## Adjustment of pressure to set the lattice parameter c of GeSb2S4 (I-4m2)

Target: lattice parameter c of GeSb2S4 (I-4m2) equal to 10.830 Å ± 0.007 Å, varying the pressure. Method: SevenNet-l3i5, run in SevenNet 0.13.0. Runs can be performed at 0, 0.5, 1, 1.5 and 2 GPa, and at no other setting.

At 0 GPa the calculation yields 10.932 Å. The current result is too high, and pressure usually shortens the lattice parameters. The search therefore moves to 0.5 GPa. Result: 10.898 Å. A straight line through the last two runs reaches the target at about 1.50 GPa. The nearest available setting is 1.5 GPa, which gives 10.828 Å. The tolerance is met, and no further runs are needed. The search took three runs.